The pressure at which Cs2Ni3P2I2 (Fmm2) attains a given minimum direct gap

At what pressure does the minimum direct gap of Cs2Ni3P2I2 (Fmm2) come to 1.252 eV, within 0.010 eV? This is settled by calculations with PBEsol in VASP. No settings other than 0, 0.5, 1 and 2 GPa were accessible to the calculations.

The initial run at 0 GPa yields 1.355 eV.

The value from the first run, made at an extreme setting, exceeds the target. With the search thus confined to one side, 1 GPa follows and gives 1.254 eV. This lies within the tolerance, and the search ends after two runs.